Screening crystals of space group P3m1 that contain nitrogen by formation energy

The target is a formation energy of -0.32 eV/atom, within 0.06 eV/atom, among 12 crystals of space group P3m1 that contain nitrogen. Each candidate's formation energy is calculated in turn with r2SCAN in GPAW 26.7.0. For each candidate, the volume per atom is known from previous calculations:

| candidate | volume per atom (Å³) |
|---|---|
| Al3In3P2N4 | 16.12 |
| In3AsPN | 22.88 |
| Al3In3As2N4 | 16.78 |
| Al3In3Sb2N4 | 18.17 |
| InBPN | 13.86 |
| ZrHf3Nb2N6 | 11.39 |
| Al5BN6 | 9.75 |
| HfMo2CN2 | 10.78 |
| AlWCN | 11.83 |
| InCuNF | 15.12 |
| AlGaAsN | 16.25 |
| Zr2CN | 12.55 |

The choice of candidates rests on earlier results for crystals of space group P3m1 that contain nitrogen: those with a larger volume per atom mostly have a higher formation energy.

For InCuNF, the first candidate, the result is -0.59 eV/atom. Too low. I moved to a larger volume per atom with Al3In3As2N4 (16.78 Å³), which gives -0.37 eV/atom. That meets the target of -0.32 eV/atom, and the search stops after two runs.